## Selecting a crystal by elastic constant C12 from crystals of space group R3m that contain nitrogen

Candidates come from a set of 16 crystals of space group R3m that contain nitrogen, and MACE-MPA-0 calculations in MACE give the elastic constant C12 of each in turn until one reaches 31.7 GPa, within 5.0 GPa. From earlier calculations, the formation energy of every candidate is already known:

| candidate | formation energy (eV/atom) |
|---|---|
| AlGa4P2N3 | -0.44 |
| Ti3Nb2C2N3 | -1.17 |
| Sc2Hf3C4N | -1.03 |
| Zr2Hf2C3N | -1.19 |
| YSc3AlN5 | -1.68 |
| TiAlCN | -0.83 |
| YSc2AlN4 | -1.62 |
| AlFe3N4 | -0.29 |
| HfV4CN4 | -1.06 |
| CuSeCN | 0.17 |
| ZrHf4C4N | -1.19 |
| Ga8As4P3N | -0.30 |
| Al4Ga4AsP3N4 | -0.42 |
| Hf4TiCN4 | -1.66 |
| HfTi4Nb2N7 | -1.55 |
| TiCrSiN | -0.72 |

The search draws on earlier results for crystals of space group R3m that contain nitrogen, which show that a higher formation energy mostly comes with a lower elastic constant C12.

For the first candidate, Zr2Hf2C3N, the calculation yields an elastic constant C12 of 146.5 GPa.

Since the value is too high, the next choice is CuSeCN, with a higher formation energy of 0.17 eV/atom. The calculation returns 32.6 GPa.

The search therefore ends with this crystal as the one sought.